The aim is to find, among 11 crystals of four elements, one with a maximum zone-centre phonon frequency without LO shift of 462.1 cm⁻¹, within 20.0 cm⁻¹. Candidates are calculated one by one with SevenNet-l3i5 in SevenNet. Each candidate's volume per atom is already known from earlier calculations, as listed below.

```
candidate             volume per atom (Å³)
ZrHfTiN3 (Imm2)                     11.263
HfTi3CN3 (P4mm)                     10.400
Al2GaInSe6 (R3)                     22.909
TaRuSn2O6 (Fm-3m)                   13.027
HfNbPb2O6 (R3m)                     14.285
LuGa2BiO6 (P-3m1)                   12.982
Cs2NaFeF6 (Fm-3m)                   17.362
LiInSeS (I2_12_12_1)                25.236
EuAl9CoPd (P-6m2)                   18.233
Zr2HfNb2N5 (I4mm)                   11.660
YScAl2O6 (I-42m)                     9.960
```

Among crystals of four elements, a larger volume per atom has mostly gone with a lower maximum zone-centre phonon frequency without LO shift in earlier results. The choice follows this trend.

The search starts with HfNbPb2O6, which gives 710.7 cm⁻¹. Above the target. Al2GaInSe6 has a larger volume per atom, 22.909 Å³, and gives 268.8 cm⁻¹. Linear estimate: a volume per atom of about 19.137 Å³. Nearest remaining candidate: EuAl9CoPd, at 18.233 Å³. Result: 448.5 cm⁻¹. This crystal meets the target of 462.1 cm⁻¹, and the search ends after three runs.